From a set of 10 crystals of space group R3, a crystal with a formation energy of -1.444 eV/atom (tolerance 0.090 eV/atom) is sought. The calculations are carried out with HSE06 in VASP 6.6.1, for one candidate at a time.

The table below gives the known mean atomic mass for every candidate.

| candidate | mean atomic mass (u) |
|---|---|
| GaIn6Sb7 | 115 |
| Rh3IrSb4Se4 | 109 |
| NaFeSb2O6 | 42 |
| LiTa2AgO6 | 57 |
| BaSrScNbO6 | 46 |
| GaIn6P7 | 70 |
| Sc3In3WO12 | 45 |
| AlIn6Sb7 | 112 |
| NaFeAs2O6 | 32 |
| RhIr3Sb4Se4 | 124 |

Previous results for crystals of space group R3 suggest that the formation energy is mostly higher when the mean atomic mass is higher, and the candidates are chosen accordingly.

The search begins with AlIn6Sb7, for which the calculated formation energy is -0.235 eV/atom.

With the value too high, GaIn6P7 is chosen next for its lower mean atomic mass of 70 u. The calculation returns -0.345 eV/atom.

That is too high, so the next candidate has a lower mean atomic mass: NaFeSb2O6, at 42 u. It gives -1.508 eV/atom.

This is close enough to the target of -1.444 eV/atom, and the search concludes with this crystal after three runs.